## Searching crystals of space group P3m1 for a crystal with a wanted minimum optical phonon frequency

Using CP2K with PBE, we calculate the minimum optical phonon frequency of 11 crystals of space group P3m1, one at a time, until one reaches 60 cm⁻¹ within 4 cm⁻¹. Earlier calculations give the bulk modulus of each candidate, listed below.

```
candidate   bulk modulus (GPa)
CaLiGaAs2                43.67
Al2GaP2N                 94.79
GePb2C                   47.97
In2PN                    76.07
CdHg2Te2Se               36.58
InAlSb2                  41.46
Al2GaSbP2                63.62
ScGaAsN                  87.03
Ge7C                     68.56
Cd2HgSeS2                48.13
GaIn2Sb3                 38.96
```

Earlier results for crystals of space group P3m1 show that those with a higher bulk modulus mostly have a higher minimum optical phonon frequency, which guides our choice among them.

1. We start with GaIn2Sb3, which gives 32 cm⁻¹.
2. The value is too low, and Cd2HgSeS2, having a higher bulk modulus of 48.13 GPa, is therefore examined. It gives 25 cm⁻¹.
3. For Cd2HgSeS2, the value went the wrong way despite its bulk modulus, which shows that other factors matter too. The search goes on. Since the value falls short, we try Al2GaSbP2, whose bulk modulus is higher at 63.62 GPa. It gives 60 cm⁻¹.

The search ends here, since this crystal is the one that matches 60 cm⁻¹.